**Determination of the pressure at which WGeO4 (P4/mmm) attains a specified lattice parameter c**

The pressure at which the lattice parameter c of WGeO4 (P4/mmm) reaches 4.8768 Å, within 0.0040 Å, is sought. It is determined by calculations with PBEsol in Quantum ESPRESSO 7.5. The available settings are restricted to 0, 3, 6 and 12 GPa.

Starting at 12 GPa, the calculation yields 4.8309 Å. Because pressure usually shortens the lattice parameters, a value that is too low indicates on which side the search should continue. Accordingly, 3 GPa is tried next, and 4.8851 Å is obtained. Since the target falls between the values obtained at 3 GPa and 12 GPa, a run is made at 6 GPa, between them, giving 4.8656 Å. The results for 3 GPa and 6 GPa, two adjacent settings, bracket the target of 4.8768 Å, yet neither lies within the tolerance, so no setting can be given. Of the two, 3 GPa comes closest, with 4.8851 Å. The target is reached at about 4.3 GPa when a straight line is drawn between the two results.